My question here is simple: what strain along [010] under uniaxial stress brings the transverse strain of Al2GaInSb3As (Pm) to 0.296 %, give or take 0.060 %? To find out, I ran PBEsol calculations in VASP. The settings available to me were limited to -2, -1, +1 and +2 %.

I started at +1 % and got −0.268 %. So far the value was too low. It is well established that a crystal that is stretched in one direction usually shrinks across it, so the next setting to try was −1 %, and it gave 0.275 %. This falls within the tolerance, and I stopped there.